A worked example: the mean nearest-neighbour distance of Si3GeC2 (C222) as a function of the pressure

Here we want to know what pressure brings the mean nearest-neighbour distance of Si3GeC2 (C222) to 1.992 Å, within a tolerance of 0.002 Å. Each step is a calculation with r2SCAN using VASP 6.6.1. Before you choose, check which settings are available. The calculations exist only for 0, 3, 6 and 9 GPa.

As a first run, we take 0 GPa. This gives 2.005 Å.

So far the value is too high. Since pressure usually brings the atoms closer together, the next setting should lie on the side this points to, so we try 3 GPa. It gives 1.992 Å.

Since this lies within the tolerance, no further runs are needed.